The biaxial strain in the (001) plane giving MgPb3O4 (I4mm) a mean nearest-neighbour distance of 2.1423 Å (within 0.0010 Å) is sought. Each run uses rev-vdW-DF2 in VASP 6.6.1. Runs are available only at 0, +0.75, +1.5 and +2.25 %.

Start at 0 %. Result: 2.1352 Å.

+0.75 % was chosen next because stretching a crystal usually moves its atoms apart and the value so far is too low. It gives 2.1428 Å.

This is within the tolerance around the target of 2.1423 Å, so the search ends here after two runs.